We calculate the minimum direct gap of 12 crystals that contain magnesium one by one with LDA in Quantum ESPRESSO until one lands within 0.100 eV of 4.420 eV.

The mean atomic mass is known beforehand for each candidate:

```
candidate  structure  mean atomic mass (u)
MgSe       rock salt                    52
MgSn2Br6       P-31m                    82
MgZn4CdS6        R3m                    49
Mg2HfTiO6      Fm-3m                    37
MgSnO3           R-3                    38
MgSiO3           R-3                    20
MgGeO3           R-3                    29
MgPb2S3        P-3m1                    89
MgPbSeS         Pmm2                    86
Mg4ZnCdO6       P2/m                    31
MgSnO2          P4mm                    44
MgZnSe2          R3m                    62
```

For crystals that contain magnesium, earlier results link a higher mean atomic mass to a smaller minimum direct gap in most cases, and the search follows this trend.

Starting with MgZnSe2, we obtain 1.574 eV. Below target. Next comes MgSiO3, with a lower mean atomic mass (20 u), and the result is 6.531 eV. A linear estimate places the target at about 38 u in mean atomic mass, so we run MgSnO3, whose mean atomic mass of 38 u is nearest. The result is 3.084 eV. Fitting a straight line to the last two points gives a mean atomic mass of roughly 31 u. Of the remaining crystals, Mg4ZnCdO6 comes closest at 31 u. It yields 2.754 eV. The value for Mg4ZnCdO6 goes the wrong way despite its mean atomic mass. The rule of thumb has limits, and the search carries on. To raise the value, we pick a crystal with a lower mean atomic mass, MgGeO3 at 29 u. It gives 4.434 eV. The result lies within the tolerance, so this is the crystal we look for, found after five runs.